The question addressed here is the biaxial strain in the (0001) plane needed for the band gap of AlGa2InO6 (R3) to reach 2.598 eV within 0.009 eV. It is answered by PBE calculations run in VASP 6.6.1. Calculations are available only at -1.5, -1, -0.5 and 0 %.

At 0 %, the starting point, the value is 2.413 eV. A value that is too low at the extreme setting of the range leaves only one direction open. The search continued with −0.5 % and obtained 2.480 eV. From a linear estimate through the last two points, the target lies at about −1.38 %. The next run therefore uses −1.5 % and gives 2.602 eV. This satisfies the tolerance around the target 2.598 eV, and the search concludes after three runs.